At what share of Ga replaced by Sc does the lattice parameter a of AlGa3O6 (R3) come to 5.08 Å, within 0.02 Å? Calculations with PBEsol in VASP answer this. The computed data cover only the settings 0, 33.3, 66.7 and 100 %.

Run one, at 33.3 %, gives 5.02 Å. To learn which way raises the value, which is too low, a second run at 66.7 % follows, with 5.12 Å. The search finds no suitable setting. Results for 33.3 % and 66.7 %, which are neighbours, bracket 5.08 Å without either falling within the tolerance. Interpolating linearly between them gives about 53 %, while the closest actual setting is 66.7 %, at 5.12 Å.